We have 9 crystals that contain calcium and want one with a density of 6.81 g/cm³, give or take 0.10 g/cm³. Each candidate gets its own PET-OMat-S calculation in UPET 0.3.1.

We already know the mean atomic mass for all candidates. Here are the values.

| candidate | mean atomic mass (u) |
|---|---|
| CaLi3MnN3 (R-3) | 20 |
| CaMnO3 (I4/mcm) | 29 |
| Ca3TaO4 (Pm-3m) | 46 |
| CaCoPdAs2 (I-4m2) | 71 |
| CaN2 (I4/mmm) | 23 |
| CaPb (P4/mmm) | 124 |
| CaC2 (C2/m) | 21 |
| BaCaAsI (Pmm2) | 95 |
| CaLiPb (P-6m2) | 85 |

For crystals that contain calcium, earlier results link the two properties: where the mean atomic mass is higher, the density is mostly higher too. That pattern steers the search. The search starts with CaCoPdAs2. Its density is 6.50 g/cm³. Too low. We turn to CaLiPb, whose mean atomic mass is higher at 85 u, and obtain 5.35 g/cm³. Against expectation, CaLiPb takes the result further from the target. The mean atomic mass clearly does not settle everything, and the search goes on. Since the value lies below the target, we choose CaPb for its higher mean atomic mass, 124 u. Its result is 6.80 g/cm³. This is the crystal the search is after, found after three runs.